At which biaxial strain in the (100) plane does the volume per atom of Ni2Cu3 (C2/m) come to 11.767 Å³, within 0.010 Å³? We answer this with EAM calculations in LAMMPS. Calculations are available only at -0.75, 0, +0.75 and +1.5 %.

The calculation at 0 %, the starting point, gives 11.569 Å³. The value so far is too low. Since stretching a crystal usually gives it more volume, the next run used +0.75 %, which gave 11.668 Å³. A straight line through the last two runs reaches the target at about +1.50 %. The nearest available setting, +1.5 %, gives 11.769 Å³. The value of 11.769 Å³ at +1.5 % meets the target. In total, three runs were needed.